# Matching a wanted transverse speed of sound among crystals of space group P6_3/mmc

Our goal is a crystal with a transverse speed of sound of 1.56 km/s, within 0.10 km/s, among 10 crystals of space group P6_3/mmc. With MACE-MPA-0 in MACE, we calculate one candidate at a time until we find one.

The following table shows the mean nearest-neighbour distance for each candidate, as obtained in earlier calculations.

| candidate | mean nearest-neighbour distance (Å) |
|---|---|
| Ti2Al3C4 | 2.0427 |
| EuPdSb | 2.8962 |
| Mg2In2O5 | 2.0457 |
| TaMoN2 | 2.1822 |
| SrSnPb | 3.1521 |
| YScO3 | 2.1175 |
| GaRu2 | 2.5342 |
| ScN | 2.1540 |
| LiAuGe | 2.7030 |
| Zr2SeC | 2.4615 |

Earlier results for crystals of space group P6_3/mmc show that those with a larger mean nearest-neighbour distance mostly have a lower transverse speed of sound, and we use this to guide the choice of candidates. The calculation for YScO3, our first candidate, yields 3.83 km/s. Because the value is above the target, we look for a larger mean nearest-neighbour distance and take GaRu2 (2.5342 Å). Its result is 1.95 km/s. A straight line through the last two results puts the target at a mean nearest-neighbour distance of about 2.6206 Å. Nearest remaining: LiAuGe (2.7030 Å), which gives 1.61 km/s. That makes this crystal the one sought, and no further candidates need to be checked.